Among 8 crystals that contain titanium, we want one whose transverse speed of sound comes to 3.3 km/s, within 0.1 km/s. Calculations run one candidate at a time with MACE-MPA-0 in MACE. The mean atomic mass of each candidate is known beforehand and is shown below.

<table>
<tr><th>candidate</th><th>structure</th><th>mean atomic mass (u)</th></tr>
<tr><td>Ti2NbRu3</td><td>P4/mmm</td><td>81.97</td></tr>
<tr><td>TiFe2Pd</td><td>P4mm</td><td>66.49</td></tr>
<tr><td>ZrTiMoN3</td><td>Pm</td><td>46.18</td></tr>
<tr><td>Ti2PdPt</td><td>Pmm2</td><td>99.31</td></tr>
<tr><td>TiPt7Si8</td><td>Pm</td><td>102.38</td></tr>
<tr><td>Ti2N</td><td>rutile</td><td>36.58</td></tr>
<tr><td>TiAlCu</td><td>I4mm</td><td>46.13</td></tr>
<tr><td>NaLaTi2O6</td><td>Fm-3m</td><td>35.36</td></tr>
</table>

For crystals that contain titanium, earlier calculations suggest that the mean atomic mass and the transverse speed of sound tend to move in opposite directions: a higher mean atomic mass mostly means a lower transverse speed of sound. That guides which candidate to try.

We start with Ti2PdPt, which gives a transverse speed of sound of 1.9 km/s. Too low a value calls for a lower mean atomic mass. The candidate ZrTiMoN3, with 46.18 u, is calculated next and gives 3.8 km/s. Following a straight line through the two latest results, we aim for a mean atomic mass of about 60.16 u. That points to TiFe2Pd (66.49 u), which gives 2.5 km/s. We are closing this search with no hit. Judging by the results so far and the rule we searched by, the mean atomic mass of the wanted crystal should lie between 46.18 u and 66.49 u. None of the untried candidates has a mean atomic mass in that interval. The closest was ZrTiMoN3, with 3.8 km/s.